This search goes through 14 crystals that contain tin one at a time, calculating the elastic constant C11 with r2SCAN in VASP, until one reaches 48.25 GPa within 8.00 GPa. From earlier calculations, the candidates have the following mean nearest-neighbour distances:

```
candidate    structure  mean nearest-neighbour distance (Å)
Mg4SiSnO8        F-43m                               1.8675
Ni3Sn       Cu3Au type                               2.6087
BeSnP2           I-42d                               2.2777
MnAg2Sn        Heusler                               2.8847
Si5Sn             P3m1                               2.3863
Si2Sn             P3m1                               2.4668
CaSnO3             R-3                               2.1071
GeSn2         fluorite                               2.9956
GeSn         rock salt                               2.8682
GeSn       zinc blende                               2.6543
LaSn3       Cu3Au type                               3.3892
KSnPBr2          P-6m2                               2.7846
Sr3SnO           Pm-3m                               2.7898
Ca3SnO           Pm-3m                               2.6144
```

Going by earlier results for crystals that contain tin, candidates with a larger mean nearest-neighbour distance should mostly have a lower elastic constant C11, so the choice is made on that basis.

Starting with MnAg2Sn, we obtain 76.41 GPa. The value is too high, so the next candidate, GeSn2, has a larger mean nearest-neighbour distance (2.9956 Å). It yields 48.47 GPa. This is the crystal sought, so the search ends here.